For PbSe (rock salt), we want a volume per atom of 29.03 Å³ (within 0.20 Å³) and ask which share of Se replaced by Te gives it. Calculations with LDA in VASP were used to find out. Only the settings 0, 25, 50, 75 and 100 % were possible for the runs.

We started at 50 % and got 30.23 Å³. This is too high, and one run cannot tell us which way to go, so we tried 100 % next. It gives 32.68 Å³. From a straight line through the last two runs we expect the target at about 26 %. The nearest setting is 25 %, giving 28.93 Å³. This meets the target of 29.03 Å³ within the tolerance, which ends the search.